For SiGeO4 (P2_12_12), the mean nearest-neighbour distance is to be brought to 1.7860 Å, within 0.0006 Å, by choice of biaxial strain in the (100) plane. Each run is a calculation with rigid-ion Morse in LAMMPS 22 Jul 2025. Only the following settings are available for calculation: -1.2, 0, +1.2 and +2.4 %.

The search begins at 0 %, where the value is 1.7794 Å. The value so far is too low. Since stretching a crystal usually moves its atoms apart, the next run uses +1.2 %. It gives 1.7833 Å. A straight line through the last two runs reaches the target at about +2.0 %. The nearest available setting is +2.4 %, which gives 1.7857 Å. The result lies within the tolerance, and the search stops here, after three runs.